Among crystals of space group P-1, one crystal with the wanted band gap

The aim is to find, among 8 crystals of space group P-1, one with a band gap of 1.26 eV within 0.05 eV. Candidates are calculated one at a time with PBEsol+D3(BJ) in VASP 6.6.1. The crystal structures had been relaxed beforehand with a different method, r2SCAN+D3(BJ).

For all candidates the mean atomic mass is known in advance, as listed here.

```
candidate  mean atomic mass (u)
Te2H3C4NO                 30.57
Te2H16C11                 13.91
H16Se2C11                 10.56
H3C4S2NO                  13.20
H2C7S6                    18.56
H16C11S2                   7.32
H16C11O2                   6.22
H3Se2C4NO                 21.73
```

Previous calculations on crystals of space group P-1 show a tendency for the band gap to be smaller when the mean atomic mass is higher, and this informs the selection.

The calculation for Te2H16C11, the first candidate, gives a band gap of 0.31 eV.

The result falls short of the target, so the search turns to a lower mean atomic mass. With H16C11O2, whose mean atomic mass is 6.22 u, the value is 2.75 eV.

From a straight line through the last two points, a mean atomic mass of about 10.92 u is expected to meet the target. H16Se2C11 comes closest at 10.56 u and gives 1.29 eV.

With the target at 1.26 eV, this result is close enough, and the search concludes with this crystal.